Among 11 crystals that contain strontium, one with a formation energy of -2.500 eV/atom, within 0.100 eV/atom, is to be found. Candidates are calculated one at a time with r2SCAN in GPAW.

Earlier calculations give the following values of volume per atom for the candidates.

| candidate | structure | volume per atom (Å³) |
|---|---|---|
| Sr2HfTiO6 | P4/mmm | 12.996 |
| SrAuSi3 | I4mm | 19.522 |
| BaSrHf2O6 | P4/mmm | 14.320 |
| SrCd | CsCl type | 32.840 |
| Sr2HfTiO6 | P4mm | 13.098 |
| SrSe | rock salt | 30.852 |
| Sr2N | R-3m | 29.938 |
| SrIn2Si2 | I4/mmm | 24.386 |
| NaSrCO3F | P-6m2 | 15.293 |
| SrB6 | Pm-3m | 10.505 |
| SrCaTi2O6 | Imm2 | 11.649 |

The choice was guided by earlier results for crystals that contain strontium: where the volume per atom is larger, the formation energy is mostly higher as well. The first candidate is SrCaTi2O6, with a formation energy of -3.415 eV/atom. Below target, so the next candidate has a larger volume per atom: NaSrCO3F at 15.293 Å³, giving -2.491 eV/atom. The target of -2.500 eV/atom is met by this crystal. The search is complete after two runs.